To answer at which biaxial strain in the (0001) plane the mean nearest-neighbour distance of As8Te9 (R-3m) reaches 2.818 Å within 0.001 Å, runs with PBE+D3(BJ) in VASP 6.6.1 are carried out. Only the settings -1.5, -1, -0.5 and 0 % were available for the runs.

First, -1.5 % is tried, giving 2.813 Å. It is known that stretching a crystal usually moves its atoms apart. With the present value too low, the next run therefore uses -1 %, which yields 2.818 Å. Since this result is close enough to the target of 2.818 Å, the search ends.